Among crystals that contain strontium: a crystal with a specified formation energy

Target: a formation energy of -2.5007 eV/atom, within 0.0700 eV/atom, among 10 crystals that contain strontium. Each candidate is calculated in turn using PBE in GPAW. The table gives the known mean atomic mass for every candidate.

| candidate | structure | mean atomic mass (u) |
|---|---|---|
| SrHfTi2O6 | P4/mmm | 45.8 |
| Sr2Zr2As3Cl3 | Amm2 | 68.9 |
| Sr2MgB2O6 | C2/m | 28.8 |
| SrSc2PbO6 | R32 | 48.1 |
| BaSrTi2O6 | Amm2 | 41.7 |
| SrTiO3 | P4mm | 36.7 |
| SrSn2PbO6 | P4/mmm | 62.8 |
| Sr5Sb3O12 | P-1 | 49.8 |
| Sr7Mg | P-6m2 | 79.7 |
| Sr2TiTaO6 | Fm-3m | 50.0 |

In crystals that contain strontium, as earlier results show, a higher formation energy mostly accompanies a higher mean atomic mass. The search uses this as a guide.

Candidate one is Sr7Mg: 0.0400 eV/atom. The last result is too high, so a crystal with a lower mean atomic mass comes next: BaSrTi2O6, at 41.7 u. It gives -3.0890 eV/atom. Drawing a straight line through the last two points gives a mean atomic mass of roughly 48.8 u. Nearest among the rest is SrSc2PbO6 (48.1 u), yielding -2.5236 eV/atom. The search ends with this crystal, which meets the target after three runs.